At which strain along [100] under uniaxial stress does the minimum direct gap of V2MoO8 (Cmm2) reach 2.695 eV, within 0.008 eV? I answer this question with HSE06 calculations in the unnamed plane-wave code. The geometries were fixed in advance by a relaxation with r2SCAN, and these calculations used them as they were. For this question, I am limited to -1, 0, +1 and +2 %.

I start with a run at 0 % and obtain 2.677 eV.

The value is too low. With only one run I cannot tell in which direction to move, so I try -1 % next and obtain 2.719 eV. The search ends without a match. -1 % and 0 % are neighbouring settings whose results bracket 2.695 eV, yet both miss the tolerance. I report 0 % as the closest, at 2.677 eV, and a linear interpolation puts the target near -0.4 %.